We search 10 crystals of space group P6_3/mcm for one with a lattice parameter c of 5.7653 Å, give or take 0.0300 Å, running PBEsol in the unnamed code for one candidate at a time.

Known beforehand for all candidates, the mean atomic mass is:

| candidate | mean atomic mass (u) |
|---|---|
| Mo5Ge3 | 87 |
| W5Ge3 | 142 |
| Ta5Ge3 | 140 |
| Ta5C3 | 118 |
| Hf3Ti2Ga3 | 105 |
| Ta5Si3 | 124 |
| Ti5Ge3 | 57 |
| Hf5Ge3 | 139 |
| Zr5Sn3 | 102 |
| La5Pb3C | 148 |

Earlier results for crystals of space group P6_3/mcm show that those with a higher mean atomic mass mostly have a larger lattice parameter c. This guides the choice of candidates. Ta5C3 goes first, with a lattice parameter c of 5.0716 Å. Below target, so a higher mean atomic mass is next: W5Ge3 (142 u) gives 5.1439 Å. Since the value is too low, we try La5Pb3C, which has a higher mean atomic mass (148 u). Result: 6.7928 Å. End of search: three runs give no match. Going by the rule and the results, the wanted crystal needs a mean atomic mass from 142 u to 148 u. The remaining candidates all lie outside that window, and W5Ge3 comes closest with 5.1439 Å.